There are 11 crystals of the CsCl type to choose from. We want a lattice parameter a of 3.325 Å, with a tolerance of 0.040 Å. VASP 6.6.1 computes one candidate at a time with PBE. For every candidate, the mean atomic mass is already known. It is listed below.

| candidate | mean atomic mass (u) |
|---|---|
| HfRu | 139.78 |
| TiOs | 119.05 |
| HfB | 94.65 |
| HfOs | 184.36 |
| ZrOs | 140.73 |
| CsV | 91.93 |
| WSb | 152.80 |
| MgB | 17.56 |
| HgSb | 161.18 |
| AlCo | 42.96 |
| SiN | 21.05 |

We limit the rule to crystals of the CsCl type. For these, earlier results show that a higher mean atomic mass mostly means a larger lattice parameter a. The next candidate is chosen accordingly.

HgSb is calculated first. Its lattice parameter a is 3.745 Å. The value is too high. We choose TiOs, whose mean atomic mass is lower, at 119.05 u. It returns 3.093 Å. Draw a straight line through the last two points. It meets the target near a mean atomic mass of 134.04 u. HfRu is closest, at 139.78 u, and yields 3.244 Å. A linear estimate asks for a mean atomic mass of about 150.90 u. Of the remaining crystals, WSb is nearest, with 152.80 u. This gives 3.330 Å. This crystal meets the target of 3.325 Å. The search stops here.